Question: which of the 14 crystals that contain zinc has a band gap of 5.75 eV, within 0.10 eV? The band gap is calculated with PBE0@PBE in GPAW 26.7.0, one candidate at a time. Structures: relaxed with PBEsol before these calculations.

The mean atomic mass of each candidate is already known:

| candidate | structure | mean atomic mass (u) |
|---|---|---|
| Ca2ZnF6 | Immm | 29 |
| Zn2Be2Te3S | Cm | 70 |
| Zn6SeS5 | P-4m2 | 53 |
| CdZnS2 | Cm | 60 |
| ZnSiO3 | R32 | 28 |
| ZnTeO4 | F-43m | 43 |
| Zn3SeS2 | I-4m2 | 57 |
| ZnCd2HgS4 | P-4m2 | 77 |
| ZnSiP2 | I-42d | 39 |
| Zn3Cd3Te5Se | Cm | 104 |
| Mg3Zn3Se2S4 | Cm | 46 |
| Zn3HgS4 | P3m1 | 66 |
| Ba2ZnWO6 | Fm-3m | 62 |
| Mg2ZnO3 | P2_1/m | 27 |

The choice is guided by earlier results for crystals that contain zinc, in which those with a higher mean atomic mass mostly have a smaller band gap.

First, Zn2Be2Te3S. Result: 2.88 eV.

Too low, so a crystal with a lower mean atomic mass is next: ZnSiP2, with mean atomic mass 39 u. It gives 2.60 eV.

The result for ZnSiP2 moved away from the target, against the rule of thumb. So mean atomic mass is not all that counts. The search continues. Since the last result is too low, the next candidate has a lower mean atomic mass: Mg2ZnO3, at 27 u, giving 5.68 eV.

The target is 5.75 eV, and this crystal meets it. Total: three runs.